I searched for the pressure at which the calculated change in volume per atom of VFeSb (half-Heusler) equals -4.3 % within 0.2 %. All runs used PET-MAD-S 1.6 in UPET 0.3.1. Only a fixed set of settings could be run, namely 2, 4, 6 and 8 GPa.

At 2 GPa, the first calculation yielded -1.1 %. At the extreme setting used first, the result came out too high. This left settings on one side only, and the following run, at 6 GPa, gave -3.2 %.

A straight line through the last two runs reaches the target at about 8.1 GPa. The nearest available setting is 8 GPa, and it gave -4.2 %. The target is met at 8 GPa, with -4.2 %.